# The density of Sn9Pb (C2) as a function of pressure: work so far

The question for Sn9Pb (C2) is at which pressure its density reaches 8.02 g/cm³, within 0.03 g/cm³. We answer it with PBEsol calculations in the unnamed code. The available settings are 0, 1, 2 and 4 GPa, and any answer must come from this list.

At 1 GPa, the starting point, the result is 7.89 g/cm³. Our current value was too low. Physics helps here: pressure raises the density. That fixes the side of the next setting, 4 GPa, and the run there gave 8.26 g/cm³.

Drawing a straight line through the last two results puts the target at roughly 2.1 GPa. The next run was therefore at 2 GPa, the nearest available setting, and gives 8.02 g/cm³. That result falls inside the tolerance, and the search ends after three runs.